Using PBE in Quantum ESPRESSO, I look for the thickness of a hydrogen-capped film with (110) faces at which SnC (zinc blende) reaches a minimum direct gap of 1.745 eV, within 0.050 eV. Runs are available at 5.4, 7.2, 9 and 10.8 Å and at no other settings.

My first run is at 10.8 Å. It gives 1.546 eV. My first run used the setting at one end of the range, and its result came out too low. That leaves only settings on one side, so I ran 7.2 Å next, which gives 2.063 eV. With the target between the values at 7.2 Å and 10.8 Å, I choose 9 Å next. The result is 1.732 eV. It matches the target of 1.745 eV within the tolerance. Search complete.